### Tuning the mean nearest-neighbour distance of Sc6GaBiC2 (P4/mmm) through the strain along [001] under uniaxial stress

The mean nearest-neighbour distance of Sc6GaBiC2 (P4/mmm) should come to 2.436 Å, within 0.001 Å. I searched for the strain along [001] under uniaxial stress that does this, using PET-MAD-S 1.6 in UPET 0.3.1. Keep in mind that the settings are limited to 0, +1, +2 and +3 %.

I started at 0 %. That gave 2.431 Å.

The value is too low. From physics, stretching a crystal usually moves its atoms apart. So the next run uses +1 %. The result is 2.436 Å. This lies within the tolerance of the target. The search took two runs.